I look among 10 crystals that contain iridium for one with a density of states near the Fermi level of 0.923 states/eV per atom within 0.030 states/eV per atom, calculating each candidate in turn with PBE in SIESTA 5.4.2. The calculations start from structures previously relaxed with LDA. I already have the mean atomic mass for every candidate, as listed here.

```
candidate,structure,mean atomic mass (u)
V3Ir,Pm-3n,86.3
IrWO4,Cmmm,73.3
YIr2Si2,I4/mmm,105.9
Al6CuIr,P-6m2,52.2
ZrGaIr4,F-43m,155.0
CoIr,R-3m,125.6
Al6CuIrMo,I4mm,57.1
ZrAgIr4,F-43m,161.3
MnIr,P4/mmm,123.6
Mn3Ir,P6_3/mmc,89.3
```

My choice was guided by earlier results for crystals that contain iridium. In these, a higher mean atomic mass mostly comes with a higher density of states near the Fermi level. Starting with V3Ir, I obtain a density of states near the Fermi level of 0.636 states/eV per atom. The last result falls short, so I turn to MnIr, whose mean atomic mass of 123.6 u is higher. This gives 0.905 states/eV per atom. This is the crystal I was looking for.